Which of 8 crystals of space group I4_1/amd has a band gap of 2.067 eV within 0.200 eV? To answer this, candidates were calculated one after another using WC as implemented in GPAW. The following table lists, for each candidate, the volume per atom established in earlier calculations.

<table>
<tr><th>candidate</th><th>volume per atom (Å³)</th></tr>
<tr><td>Sb</td><td>28.1</td></tr>
<tr><td>HfO2</td><td>14.0</td></tr>
<tr><td>LiSbS2</td><td>19.7</td></tr>
<tr><td>ZrO2</td><td>14.1</td></tr>
<tr><td>LiInO2</td><td>10.9</td></tr>
<tr><td>SnO2</td><td>13.7</td></tr>
<tr><td>TiO2</td><td>11.4</td></tr>
<tr><td>Cu2PbO2</td><td>14.7</td></tr>
</table>

For crystals of space group I4_1/amd, earlier calculations indicate that the band gap is mostly smaller where the volume per atom is larger. This relation informed the order in which candidates were examined.

Starting with Cu2PbO2, the calculated band gap is 0.670 eV. The result is under the target, so we moved to LiInO2, a crystal with a smaller volume per atom (10.9 Å³). Its value is 1.921 eV. This crystal is therefore the one sought, and the search ends here.